# Finding the pressure that gives NbPtS4 (C2/m) the wanted density

The question here is what pressure brings the density of NbPtS4 (C2/m) to 6.13 g/cm³, to within 0.01 g/cm³. Calculations with PBE+D3(BJ) in VASP answer it. For this check, the available settings are 0, 0.5, 1 and 1.5 GPa, so the answer has to come from one of those.

Starting at 1 GPa gives 6.27 g/cm³.

Pressure raises the density. Given that the value is too high, 0.5 GPa is the sensible next setting, and it gives 6.20 g/cm³.

The last two runs, joined by a straight line, hit the target at roughly 0.00 GPa. 0 GPa is the nearest setting I can use, and it gives 6.12 g/cm³.

That meets the target of 6.13 g/cm³ within the tolerance. The search is finished.

The table below lists every run so far, oldest first.

```
pressure (GPa)  density (g/cm³)
1                          6.27
0.5                        6.20
0                          6.12
```